The task was to set the pressure so that CaCdCo4O8 (F-43m) had a mean nearest-neighbour distance of 1.9663 Å, within 0.0030 Å. Calculations with PBE in VASP answered it. The available settings were 0, 5, 10 and 20 GPa. No others could be used.

At 0 GPa, the first run gave 1.9766 Å.

So far the result was too high. It is known that pressure usually brings the atoms closer together. That pointed to 10 GPa as the next setting. The run gave 1.9459 Å.

From the last two runs, a straight line gave about 3.4 GPa. We took 5 GPa, the closest available. It gave 1.9604 Å.

We stopped here. The neighbours 0 GPa and 5 GPa gave results on either side of the target of 1.9663 Å, but both fell outside the tolerance. The closer was 5 GPa, at 1.9604 Å. Interpolating linearly between them gave roughly 3.2 GPa.